One at a time, 14 crystals of space group C2/m are calculated with PBE+D3(BJ) in CP2K until one has a mean nearest-neighbour distance of 2.80 Å, within 0.04 Å.

The table lists the mean atomic mass of each candidate, which is already known.

| candidate | mean atomic mass (u) |
|---|---|
| Li2CdGeO4 | 32.86 |
| LiBiBr4 | 89.26 |
| InSbTe3 | 123.88 |
| Mg5Sn2O7 | 33.64 |
| Sr2SnPbO6 | 59.71 |
| Ca2SnPbO6 | 50.21 |
| SbBr3 | 90.37 |
| Sn3Se2S4 | 71.37 |
| GeSn2Se6 | 87.10 |
| Sb4Te3S3 | 96.60 |
| Lu2AlGaO6 | 54.26 |
| K4AgAuBi2 | 109.90 |
| Bi2Sb2Te3Se3 | 128.12 |
| BiSb3Te6 | 133.99 |

In earlier results for crystals of space group C2/m, the mean nearest-neighbour distance was mostly larger where the mean atomic mass was higher. This rule, limited to crystals of space group C2/m, informs the selection.

1. The first candidate is K4AgAuBi2, with a mean nearest-neighbour distance of 3.18 Å.
2. That is too high, so next comes a crystal with a lower mean atomic mass: GeSn2Se6, at 87.10 u. It gives 2.65 Å.
3. A straight line through the last two results puts the target at a mean atomic mass of about 93.55 u. Of those left, Sb4Te3S3 comes nearest (96.60 u) and gives 2.80 Å.

This is the crystal in question, and the search ends.